The aim is to find the volume per atom at which the pressure of Sn (bcc) reaches −3.0 GPa, within 0.3 GPa. Calculations with BLYP in the unnamed plane-wave code answer this. Runs could be carried out at 26.906, 28.129, 29.352, 33.021 and 34.244 Å³ and at no other setting.

Starting at 26.906 Å³, the calculation returns 6.2 GPa. The value obtained so far was too high. It is known that a smaller volume means a higher pressure. The next run therefore used 29.352 Å³, on the side this points to. It gave 1.7 GPa. The last two runs suggest, by a linear estimate, a setting of about 31.9 Å³. The closest available one is 33.021 Å³. It gives −2.2 GPa. A linear estimate puts the target at roughly 33.8 Å³. The nearest setting, 34.244 Å³, gives −3.0 GPa. The result meets the target of −3.0 GPa within the tolerance. No further run is needed, and the search ends after four runs.